## Tuning the band gap of In2CdO4 (spinel) by biaxial strain in the (001) plane

At what biaxial strain in the (001) plane does the band gap of In2CdO4 (spinel) come to 0.890 eV, within 0.004 eV? Calculations with PBE in VASP will settle this. We should keep in mind that runs can only be made at the following settings: 0, +0.8, +1.6 and +2.4 %.

We begin at +1.6 % and obtain 0.832 eV. We are too low, but one run does not show which direction raises the value. A second run at 0 % gives 0.890 eV. With this the target of 0.890 eV is reached within the tolerance, and the search ends after two runs.